Pressure needed for a given band gap in AlInAsP (Pmm2)

Which pressure gives AlInAsP (Pmm2) a band gap of 0.933 eV, to within 0.009 eV? PBE runs in GPAW 26.7.0 settle this. The accessible settings are limited to 0, 0.5, 1 and 2 GPa.

The search starts at 0 GPa, which gives 0.909 eV.

The value from the first run, taken at an end of the range, is too low. This leaves the settings on one side only, and 1 GPa comes next, giving 0.999 eV.

A linear estimate from the last two runs gives about 0.27 GPa. The next run uses the nearest setting, 0.5 GPa, and gives 0.955 eV.

Result: no setting qualifies. The neighbours 0 GPa and 0.5 GPa bracket 0.933 eV without reaching the tolerance. 0.5 GPa is nearer, with 0.955 eV. On a straight line between them, 0.933 eV is reached at about 0.26 GPa.